## Which share of Co replaced by Ni gives GdCo5 (P6/mmm) the right density

We want to find the share of Co replaced by Ni at which GdCo5 (P6/mmm) has a density of 9.016 g/cm³, give or take 0.007 g/cm³. To get there, we run PET-OMat-S in UPET. The runs are limited to 0, 40, 60, 80 and 100 %, with nothing in between.

Our first run is at 80 %, and it comes out at 9.105 g/cm³. We're over the target. To see which way things go, we try 100 %, and that gives 9.152 g/cm³. A straight line through the last two runs hits the target at about 42 %. The nearest setting we can use is 40 %, which gives 9.052 g/cm³. A linear estimate based on the last two runs says about 18 %. The nearest setting we have is 0 %, giving 9.014 g/cm³. This is close enough to 9.016 g/cm³, within the tolerance, so the search is done after four runs.